The aim of this part of the work was to locate the strain along [100] under uniaxial stress for which the uniaxial stress of TaW2 (Fmmm) equals 3.41 GPa within a tolerance of 0.40 GPa. The calculations were carried out with SevenNet-l3i5 in SevenNet. Since runs are possible only at -2, -1, +1 and +2 %, the answer is restricted to these values.

At -1 %, the initial run gives -1.89 GPa.

It is known that more stretching needs more tensile stress. As the current result was too low, this pointed to +2 % as the next setting, and the run there gave 3.58 GPa. The result is thus within the tolerance, and the search concluded after two runs in total.